The question here is at which strain along [111] under uniaxial stress the volume per atom of SrTiO3 (cubic perovskite) reaches 11.69 Å³, within 0.01 Å³, and we answer it with PBEsol calculations in ABINIT. Now, runs can be done at -2.4, -1.2, 0, +1.2 and +2.4 %, but not at any other setting.

First we try −2.4 %. That gives 11.61 Å³. What we have so far is too low. Physics helps here: stretching a crystal usually gives it more volume. Following that, the next setting is −1.2 %, and it gives 11.69 Å³. That is close enough, and with two runs made the search is finished.